Calculations with r2SCAN, performed in the unnamed code, are used to determine the pressure at which the volume per atom of TaIrO4 (P2_1/c) equals 10.11 Å³ to within 0.03 Å³. Calculations are available only at the following settings: 0, 5, 10, 15 and 20 GPa.

The initial setting is 0 GPa. This gives 10.26 Å³. The result up to this point is too high. Given that pressure lowers the volume per atom, the setting 10 GPa is examined next. It gives 9.95 Å³. A straight line through the last two results reaches the target at about 4.8 GPa. The nearest available setting, 5 GPa, gives 10.10 Å³. This is within the tolerance around the target, and no further runs are needed. The search required three runs in total.

The table that follows lists each of the runs described above, ordered as they were performed.

| pressure (GPa) | volume per atom (Å³) |
|---|---|
| 0 | 10.26 |
| 10 | 9.95 |
| 5 | 10.10 |